At which shear strain between [110] and [001] does the minimum direct gap of C (diamond) come to 4.82 eV, within 0.06 eV? The following runs with PBEsol in VASP 6.6.1 settle this. Only the settings 0, +1.8, +3.6 and +5.4 % can be used for runs.

We start at 0 % and obtain 5.56 eV.

The first run used the setting at one end of the available range, and its result was too high. That leaves only the settings on one side, so the workflow moves on to +3.6 %, which gives 4.96 eV.

The result moved toward the target without reaching it, so the next run goes further, to +5.4 %, and gives 4.64 eV.

No available setting meets the tolerance. The neighbouring settings +3.6 % and +5.4 % bracket the target of 4.82 eV, yet both miss it. Of these, +3.6 % comes closest with 4.96 eV. Interpolating linearly between their results puts the target at about +4.4 %.